At which pressure does the maximum zone-centre phonon frequency without LO shift of SrTiO3 (cubic perovskite) reach 542.6 cm⁻¹, within 2.0 cm⁻¹? I answered this with PBEsol calculations in VASP 6.6.1. Runs are possible at 0, 1.5, 3, 4.5 and 6 GPa and at no other settings.

I started at 6 GPa, which gives 569.5 cm⁻¹.

The next run uses 4.5 GPa and gives 560.5 cm⁻¹. I chose it because the first run, made at the extreme setting, gave a result that was too high, so only settings on one side were left.

Drawing a straight line through the last two results puts the target near 1.5 GPa. So next is 1.5 GPa, giving 542.4 cm⁻¹.

This meets the target of 542.6 cm⁻¹ within the tolerance, and I stopped after three runs.